**Finding the biaxial strain in the (0001) plane that gives Nb2Mo2Se3S5 (P3m1) the wanted volume per atom**

The goal is a volume per atom of 19.6 Å³ for Nb2Mo2Se3S5 (P3m1), within 0.1 Å³. We vary the biaxial strain in the (0001) plane and calculate each setting with PBE+D3(BJ) in VASP 6.6.1. Only 0, +0.8, +1.6 and +2.4 % are available as settings for the runs.

Our first run uses 0 % and returns 18.8 Å³.

The current value is too low. Physics tells us that stretching a crystal usually gives it more volume. On that basis we pick +0.8 % next and get 19.1 Å³.

From the last two runs, a linear estimate gives about +2.13 %. The nearest setting we can use is +2.4 %, and it gives 19.6 Å³.

This lies within the tolerance, so the search stops here after three runs.

All runs from this page appear in the following table in the order in which they were made.

| strain (%) | volume per atom (Å³) |
|---|---|
| 0 | 18.8 |
| 0.8 | 19.1 |
| 2.4 | 19.6 |